## Going through point defects in crystals that contain molybdenum to match a change in volume per atom

Let's search 12 point defects in crystals that contain molybdenum for one whose change in volume per atom comes to 2.26 %, within 0.10 %, calculating one candidate at a time with PBE+D3(BJ) in VASP 6.6.1.

Earlier calculations have the distance to the site's neighbours for all the candidates, listed below.

| candidate | crystal structure | defect | mean distance to neighbours (Å) |
|---|---|---|---|
| Mo4TeSe3S4 | P3m1 | Ta-doped, cell of 36 atoms | 2.59 |
| TiMoSeS3 | P3m1 | In-doped, cell of 24 atoms | 2.58 |
| Mo4SeS7 | P3m1 | 14.3% As | 2.62 |
| Mo4Se3S5 | P3m1 | Sb-doped, cell of 36 atoms | 2.78 |
| MoSeS | P6_3mc | 25% I, +1.5% biaxial strain in the (0001) plane | 2.83 |
| Mo2Se3S | P-6m2 | P-doped, cell of 36 atoms | 2.44 |
| TaMoTeS3 | P3m1 | Bi-doped, cell of 24 atoms | 2.69 |
| VMoS4 | P-3m1 | 4.17% P | 2.36 |
| W3MoSe7S | P3m1 | Sb-doped, cell of 48 atoms | 2.76 |
| TaMo3Se2S6 | Pm | 16.7% As | 2.59 |
| VMoSe3S | P3m1 | 16.7% P, −1% biaxial strain in the (0001) plane | 2.27 |
| MoS2 | P6_3/mmc | 25% As | 2.67 |

We can lean on earlier results here. For point defects in crystals that contain molybdenum, a larger distance to the site's neighbours mostly comes with a larger change in volume per atom.

1. First up is Ta-doped Mo4TeSe3S4, at 0.48 %.
2. This undershoots. The search turns to Sb-doped W3MoSe7S, whose distance to the site's neighbours is larger at 2.76 Å. The result is 0.50 %.
3. The result lies below the target. The next candidate therefore has a larger distance to the site's neighbours, namely MoSeS with 25% I at 2.83 Å, and gives 2.22 %.

So the search is over, since this crystal is the one being looked for.